### Tuning the volume per atom of ZnHg6S7 (I-4m2) by pressure

Which pressure gives ZnHg6S7 (I-4m2) a volume per atom of 24.27 Å³, within 0.03 Å³? Runs with Stillinger-Weber in LAMMPS 22 Jul 2025 settle it. The search is limited to 0, 0.5, 1 and 2 GPa, as runs at other settings are not possible.

The first run, at 2 GPa, gives 23.64 Å³. The current value is too low. It is known that pressure lowers the volume per atom. This points to 0.5 GPa, and the run there gives 24.11 Å³. The last two results, joined by a straight line, hit the target at about −0.01 GPa. A run at 0 GPa, the nearest setting, gives 24.28 Å³. This is within the tolerance of the target, so the search ends.